Finding the biaxial strain in the (001) plane at which MgZr2O5 (Cmcm) reaches a target minimum direct gap

For MgZr2O5 (Cmcm), the biaxial strain in the (001) plane is sought at which the minimum direct gap comes to 4.561 eV, with a tolerance of 0.006 eV. Each run is a PBE calculation in CP2K 2026.2. Structural relaxation preceded these calculations and was performed with PBEsol. Calculations are available only at -1.5, -0.75, 0, +0.75 and +1.5 %.

At 0 %, the starting point, the value is 4.517 eV. A value below the target after one run leaves the direction open, so the next run is placed at −0.75 %. The result is 4.540 eV. From a linear estimate through the last two points, the target lies at about −1.43 %. The next run therefore uses −1.5 % and gives 4.561 eV. The value falls within the tolerance, which ends the search after three runs.